This search looks for the number of layers at which the electron affinity of BP (P6_3/mmc) comes to 5.14 eV, within 0.05 eV. Each run uses rev-vdW-DF2 in Quantum ESPRESSO 7.5. Only the values 1, 2, 3 and 5 layers can be sampled in the calculations.

A first run at 2 layers yields 4.92 eV. The value is too low. With one run, the direction is not yet known. A second run at 1 layer gives 4.32 eV.

The value moved away from the target. The next run goes the other way, to 5 layers. It gives 5.31 eV. The target lies between the results at 2 layers and 5 layers. The next run is at 3 layers, between the two. It gives 5.14 eV. The result is within the tolerance, so the search stops. In total we made four runs.